Among 10 crystals that contain fluorine, you look for a band gap of 2.7 eV, with a tolerance of 0.3 eV. The calculations run one by one in Quantum ESPRESSO 7.5 with PBE+D3(BJ). The following table shows, for each candidate, the volume per atom that earlier calculations report.

| candidate | volume per atom (Å³) |
|---|---|
| CdF2 (fluorite) | 13.509 |
| SnSbF (P-6m2) | 20.418 |
| AuBiPF (P3m1) | 22.676 |
| BaF2 (fluorite) | 20.179 |
| Na2MgF4 (I4/mmm) | 12.739 |
| SrLi4Se2F2 (P4/mmm) | 20.872 |
| H3OF (Pnma) | 8.250 |
| CaGeF4 (P4/nmm) | 13.836 |
| HgSnF6 (P4/mmm) | 20.880 |
| Au4NF (P-43m) | 18.743 |

We pick candidates with a simple rule that holds for crystals that contain fluorine: a larger volume per atom usually comes with a smaller band gap.

The search begins with Au4NF. The calculation yields a band gap of 0.0 eV. The result lies below the target. You move to a smaller volume per atom and pick CdF2 (13.509 Å³), which yields 2.9 eV. The value is close enough to 2.7 eV, so this crystal is the answer.